## The density of BaAg2GeSe3S (Cm) as a function of biaxial strain in the (010) plane: locating the target

For BaAg2GeSe3S (Cm), we are looking for the biaxial strain in the (010) plane that gives a density of 5.43 g/cm³ within 0.01 g/cm³. Each run is an r2SCAN calculation in VASP 6.6.1. For now, the set of settings we can run is limited to -1.5, -0.75, 0, +0.75 and +1.5 %.

We started at 0 % and got 5.53 g/cm³. So far the result is too high. Since stretching a crystal usually lowers its density, we moved to +1.5 % next, and that gave 5.43 g/cm³. That is within the tolerance, so the search ends here after two runs.